Out of 14 crystals that contain niobium, we wanted the one whose density of states near the Fermi level is 0.272 states/eV per atom, give or take 0.030 states/eV per atom. Each candidate was calculated in turn with PBE, using GPAW. Before these calculations, the structures were relaxed with r2SCAN, which is a different method from the one used for the values here.

Before starting, we already had the mean atomic mass for all candidates, given in the following table.

```
candidate           mean atomic mass (u)
TiNbSi2Ge2 (F222)                   57.0
TaNbSi2 (P-6m2)                     82.5
ZrNbPb2O6 (P4mm)                    69.5
Nb2Al3CuRu4 (Amm2)                  73.5
TaNbSiC (R3m)                       78.5
ZrNbPb2O6 (P4/mmm)                  69.5
Ta2NbWC4 (P-6m2)                    85.8
Nb3Ga (Pm-3n)                       87.1
NbVW2Si5 (Cm)                       72.4
Nb3WC2 (Cm)                         81.1
HfNbSi2 (R-3m)                      81.9
NbN (WC type)                       53.5
NbVSiC (R3m)                        46.0
NbAlC (P4/nmm)                      44.0
```

The choice is guided by earlier results for crystals that contain niobium: in those, a higher mean atomic mass mostly came with a higher density of states near the Fermi level.

For the first run I took Ta2NbWC4, and the result is 0.656 states/eV per atom. The value is too high. Going to a lower mean atomic mass leads to ZrNbPb2O6 (P4mm) at 69.5 u, which gives 0.263 states/eV per atom. That is close enough to 0.272 states/eV per atom, so the search stops with this crystal.